11 crystals that contain copper. Looking for an elastic constant C11 of 165.0 GPa (within 4.0 GPa). One calculation per candidate, SevenNet-0 in SevenNet. Volume per atom of the candidates, from earlier calculations:

```
candidate,structure,volume per atom (Å³)
AlInCu2O4,P-3m1,12.16
In2CuSnO6,P-6m2,12.96
In7Cu4Sb,R3m,22.23
CuSe,zinc blende,20.85
CuPtO2,R-3m,11.03
AlCu,CsCl type,13.31
Al3CuAs2Se2,P-4m2,22.85
ScCuSe2,R-3m,25.65
Cu2AuSn3,P6_3/mmc,20.65
TiCu2Ag,F-43m,14.66
Cu2Ge,antifluorite,15.16
```

For crystals that contain copper, a larger volume per atom mostly goes with a lower elastic constant C11. That is from earlier results. We use it to pick the next candidate.

1. AlCu first. Result: 56.4 GPa.
2. Under target, so smaller volume per atom next. Candidate CuPtO2, volume per atom 11.03 Å³. Result: 165.5 GPa.

That matches the target of 165.0 GPa. This is the crystal we looked for.